Locating a wanted band gap among crystals that contain silver

Among 8 crystals that contain silver, the search is for a crystal with a band gap of 0.96 eV, within 0.06 eV, and the candidates are taken one by one and calculated with mBJ using VASP 6.6.1. Structural relaxation had been performed earlier with HSE06, and the resulting crystal structures were used as they were. Each candidate's mean atomic mass is available beforehand and is given in the following table.

\begin{tabular}{lr}
\hline
candidate & mean atomic mass (u) \\
\hline
CuAgHgSiTe4 (I-4) & 113.8 \\
In2CuAgS4 (I-4) & 66.2 \\
Ag2HgSiTe3O (Cm) & 105.4 \\
Mg4GaInAg2S8 (Amm2) & 47.1 \\
GaInAg2TeSe3 (P1) & 95.6 \\
Ag2HgSiTe3Se (Cm) & 113.3 \\
LaGa2Ag3O6 (C2/m) & 58.2 \\
GaCd2AgS4 (I-42m) & 66.3 \\
\hline
\end{tabular}

Among crystals that contain silver, a higher mean atomic mass has mostly gone together with a smaller band gap in earlier results, which provides a guide for the search.

Starting with GaInAg2TeSe3, the calculation gives a band gap of 1.21 eV. Because the value exceeds the target, Ag2HgSiTe3O is tried next, since its mean atomic mass of 105.4 u is higher. It returns 0.99 eV. This time the result, 0.99 eV for Ag2HgSiTe3O, meets the target, and two runs were needed in all.